# Which of the crystals of space group Imm2 has the wanted minimum direct gap?

To find which of 13 crystals of space group Imm2 has a minimum direct gap of 3.977 eV within 0.100 eV, we run PBE calculations in Quantum ESPRESSO, one candidate at a time.

The volume per atom of every candidate is already known from earlier calculations. The table below collects these values.

```
candidate    volume per atom (Å³)
Y2Sc3Ga2N7                   12.0
BaSrTi2O6                    12.9
AlGa3InN5                    12.3
Cd3Se2S                      28.5
TiSnPb2O6                    13.6
Cd4PbSe5                     31.8
In5AsP4                      27.0
LaAl2BiO6                    11.1
BaCaTi2O6                    12.7
MgHfAl2O6                     9.8
HfAl2PbO6                    10.9
ScTa2AlO8                    11.3
HfTi2Ni3Sn3                  18.1
```

Looking at earlier results for crystals of space group Imm2, a larger volume per atom usually comes with a smaller minimum direct gap. The search makes use of this. Starting with LaAl2BiO6, the calculation gives 3.232 eV. The value falls short, so we move to MgHfAl2O6, with a smaller volume per atom of 9.8 Å³, and obtain 3.977 eV. With 3.977 eV, MgHfAl2O6 reaches the target of 3.977 eV, after two runs.